Among 12 crystals that contain chlorine, one with a volume per atom of 16.511 Å³ within 0.700 Å³ is sought. Candidates are calculated one after the other with SCAN using VASP.

The table below gives the mean atomic mass of the candidates, known before the search begins.

```
candidate   structure  mean atomic mass (u)
Rb3ScCl6        Fm-3m                 51.41
YClO           P4/nmm                 46.79
Rb2PbCl6        Fm-3m                 65.65
SrClF          P4/nmm                 47.36
ScV2N2Cl        P-6m2                 35.05
Cs2SnCl6        Fm-3m                 66.36
Cs2NaSbCl6      Fm-3m                 62.33
K3ScCl6         Fm-3m                 37.50
CaClF          P4/nmm                 31.51
Cs2AgBiCl6      Fm-3m                 79.54
BaClF          P4/nmm                 63.93
Cs3ScCl6        Fm-3m                 65.64
```

As earlier results for crystals that contain chlorine show, those with a higher mean atomic mass mostly have a larger volume per atom as well, and this relationship informs the order in which candidates are examined.

For BaClF, the first crystal considered, the volume per atom comes out as 23.146 Å³.

Since the result exceeds the target, the next candidate is chosen with a lower mean atomic mass. This is Rb3ScCl6, with a mean atomic mass of 51.41 u, and its calculation yields 33.549 Å³.

This departs from the rule of thumb: the result for Rb3ScCl6 lies further from the target, so factors other than the mean atomic mass must also play a part. To lower the result, a candidate with a lower mean atomic mass is selected, namely CaClF (31.51 u). It yields 17.039 Å³.

With this result, the crystal sought has been found, the target of 16.511 Å³ having been met after three runs.